Using RPBE in SIESTA 5.4.2, we searched among 10 crystals of three elements for one whose maximum zone-centre phonon frequency without LO shift is 662.41 cm⁻¹, allowing a deviation of 20.00 cm⁻¹, and calculated the candidates one by one.

The table below lists the volume per atom of the candidates, taken from calculations carried out earlier.

<table>
<tr><th>candidate</th><th>volume per atom (Å³)</th></tr>
<tr><td>BaTiO3 (cubic perovskite)</td><td>13.3</td></tr>
<tr><td>ZrSiS (P4/nmm)</td><td>17.5</td></tr>
<tr><td>GaInSe2 (P4/mmm)</td><td>25.3</td></tr>
<tr><td>KAsO2 (R-3m)</td><td>15.5</td></tr>
<tr><td>Ba2Br2O (Cmmm)</td><td>33.0</td></tr>
<tr><td>KSbO2 (R-3m)</td><td>17.9</td></tr>
<tr><td>TaVO4 (P2_1/c)</td><td>11.5</td></tr>
<tr><td>In7Au4Bi (Amm2)</td><td>26.6</td></tr>
<tr><td>ScAlO3 (R3c)</td><td>10.2</td></tr>
<tr><td>PdPtCl8 (Imm2)</td><td>25.1</td></tr>
</table>

Since earlier work on crystals of three elements found that a larger volume per atom usually accompanies a lower maximum zone-centre phonon frequency without LO shift, the candidates were chosen with this in mind. The search opened with ZrSiS, which gave 337.37 cm⁻¹. That was lower than wanted, so the search continued with ScAlO3, which has a smaller volume per atom at 10.2 Å³. Its result was 672.93 cm⁻¹. With this result the sought crystal had been found, and no further candidates were examined.